This entry records the search for the biaxial strain in the (100) plane at which the band gap of Ba2LaNbO6 (C2/m) reaches 3.092 eV, within 0.006 eV. Each run is a PBE calculation performed in VASP. Calculations are available only at the following settings: -1, 0, +1 and +2 %.

At 0 %, the initial calculation yields 3.131 eV. Being too high, this value calls for a second run, since the direction cannot be inferred from one point. At +1 % the result is 3.093 eV. This value meets the target of 3.092 eV within the tolerance, which concludes the search.